The task is to find the share of Pt replaced by Au that brings the density of TiPt8 (I4/mmm) to 17.412 g/cm³ within 0.080 g/cm³. To this end, calculations were performed with r2SCAN in the unnamed code. Calculations can be carried out only at the following settings: 0, 37.5, 50, 87.5 and 100 %.

The initial run was made at 50 % and produced 18.417 g/cm³. The result lies above the target. Since one run alone does not indicate the direction of change, a further calculation was performed at 37.5 %. It gave 18.735 g/cm³. A linear estimate from the last two results places the target at about 90 %. The run was made at 87.5 %, the closest setting available, and yielded 17.430 g/cm³. The search is therefore complete, having required three runs in total.